I search 11 crystals that contain yttrium for a mean nearest-neighbour distance of 2.82 Å, within 0.05 Å. Each candidate gets its own PBEsol calculation in Quantum ESPRESSO 7.5. Here is the known mean atomic mass of every candidate.

\begin{tabular}{lrr}
\hline
candidate & structure & mean atomic mass (u) \\
\hline
Y2In & P6\_3/mmc & 97.5 \\
YVRu2 & P4/mmm & 85.5 \\
Y2InCu3O6 & C2/m & 48.3 \\
Y2Si2O7 & P2\_1/c & 31.5 \\
Y2AlInN4 & P2/m & 47.0 \\
Y2InPdSn4 & P4/mmm & 109.2 \\
CaYScTe2Se2 & P2/m & 83.9 \\
Y2AlGaN4 & I-4 & 41.3 \\
Ba2YTaO6 & Fm-3m & 64.1 \\
Y3Zn2Tl & P-3m1 & 100.3 \\
Y2InN3 & C2/m & 55.8 \\
\hline
\end{tabular}

I let earlier results for crystals that contain yttrium guide the choice. In those, the mean nearest-neighbour distance is mostly larger where the mean atomic mass is higher. Y2In goes first, at 3.16 Å. The value is too high. Next is CaYScTe2Se2, with a lower mean atomic mass of 83.9 u, and it gives 2.79 Å. That is within the tolerance, so this is the crystal the search was for.